Locating the thickness of a film with (111) faces that gives K2Se (antifluorite) a chosen band gap

The aim is to find the thickness of a film with (111) faces at which the band gap of K2Se (antifluorite) reaches 2.154 eV, to within 0.008 eV. Calculations with PBE in CP2K are used for this. Before the calculations, the structures were relaxed using LDA. Calculations are restricted to 4.3, 8.6, 12.9 and 17.2 Å, with no values in between.

Starting at 8.6 Å gives 2.113 eV. As the value is too low and the direction is not yet known, the next run is at 4.3 Å. It yields 1.956 eV.

That moved away from the target. Going the other way, to 17.2 Å, gives 2.170 eV. The target lies between the results at 8.6 Å and 17.2 Å, so the next run is at 12.9 Å, between them. It gives 2.149 eV. That meets the target of 2.154 eV within the tolerance, and the search stops after four runs.